Hunting through crystals that contain niobium for a target elastic constant C13

Which of 10 crystals that contain niobium has an elastic constant C13 of 104.33 GPa, within 5.00 GPa? I calculated the elastic constant C13 with PBEsol in Quantum ESPRESSO, one candidate at a time. Here is the formation energy of each candidate, as found in earlier calculations.

| candidate | structure | formation energy (eV/atom) |
|---|---|---|
| TiNbRu6 | P4/mmm | -0.1498 |
| NbRh | P4/mmm | -0.4348 |
| Na2TaNbO6 | P4/mmm | -2.6255 |
| NbWSi4 | P4/mmm | -0.5124 |
| TiTaNbC3 | I4mm | -0.7839 |
| Nb2PbO6 | P-31m | -2.4432 |
| TiNbAsC | P4/mmm | -0.2458 |
| Zr2NbSi2 | P4/mbm | -0.9304 |
| NbCo2Rh | P4/mmm | -0.2812 |
| NbGaCo2 | P4/mmm | -0.2374 |

Earlier results offer a useful hint for crystals that contain niobium. Those with a higher formation energy mostly also have a higher elastic constant C13, so I chose with that in mind.

1. First up is NbRh, with an elastic constant C13 of 183.15 GPa.
2. Since the value is too high, I chose Zr2NbSi2, with a formation energy of -0.9304 eV/atom, which is lower. The result is 102.52 GPa.

With this, the search is over: this crystal is the one I was after.